Which of 9 films that contain aluminium has an electron affinity of 3.1 eV, within 0.1 eV? This was determined by calculating the electron affinity of one candidate at a time in VASP 6.6.1 with r2SCAN. The crystal structures had been relaxed beforehand with PBEsol, a different method from the one used here. Earlier calculations provide band gap for all candidates, as summarised below.

```
candidate         crystal structure                   film  band gap (eV)
Al2GaAsP2(100)                 Imm2                 11.7 Å            1.4
AlGaSbAs(11-20)                 R3m                  4.2 Å            1.8
AlBSbAs(11-20)                  R3m                  7.7 Å            0.8
Sc3AlInN5(010)                   Cm                  4.5 Å            2.2
AlB2Sb2As(11-20)               P3m1                  3.8 Å            1.3
Li3Al3H2F10(110)                  –  9 Å, H at the surface            6.3
AlSb(110)               zinc blende                 19.6 Å            0.8
AlN(110)                zinc blende                  6.2 Å            3.0
AlIn4As5(100)                 I-4m2                  8.5 Å            1.3
```

The choice was guided by a trend seen in earlier results for films that contain aluminium: a larger band gap mostly comes with a smaller electron affinity. The first candidate is AlGaSbAs(11-20), for which an electron affinity of 3.6 eV is obtained. Too high a value is obtained, so the search moves to a larger band gap. AlN(110), at 3.0 eV, gives 3.0 eV. The search therefore stops here, since this is the crystal that was sought.